A target density among crystals that contain nickel

The question here is which of 14 crystals that contain nickel has a density of 10.532 g/cm³, within 0.300 g/cm³. The density is calculated with PBEsol in VASP 6.6.1, one candidate at a time. The table below gives the mean atomic mass of every candidate, which is known beforehand.

| candidate | structure | mean atomic mass (u) |
|---|---|---|
| InNi2Au2 | P3m1 | 125 |
| Hf4Ni4SiPb3 | P-43m | 133 |
| Zn3GaNi3As | Amm2 | 65 |
| FeCo2Ni4Ag | Pmm2 | 65 |
| MgNiF4 | Cmmm | 26 |
| NiO2 | I4/m | 30 |
| CoNiSn2 | Pnnm | 89 |
| Co3NiCu5Pt | P4mm | 75 |
| Cs2NiO2 | I4/mmm | 71 |
| Hf4Ni4Si3Pb | P-43m | 103 |
| CoNiSi | P3m1 | 49 |
| Al8NiRhIr2 | C222 | 63 |
| MnFe5Co2Ni2 | P4/mmm | 57 |
| NiSn | R-3m | 89 |

Earlier results for crystals that contain nickel show that those with a higher mean atomic mass mostly have a higher density. This guides the choice of the next candidate. The first candidate is NiSn, whose density comes out at 8.927 g/cm³. Since the value falls short of the target, InNi2Au2 was taken next because of its higher mean atomic mass of 125 u. The result is 13.463 g/cm³. Drawing a straight line through the last two results, we expect the target near a mean atomic mass of 102 u. Hf4Ni4Si3Pb, with 103 u, is the nearest remaining candidate and gives 10.424 g/cm³. That matches the target of 10.532 g/cm³, so this crystal is the one sought.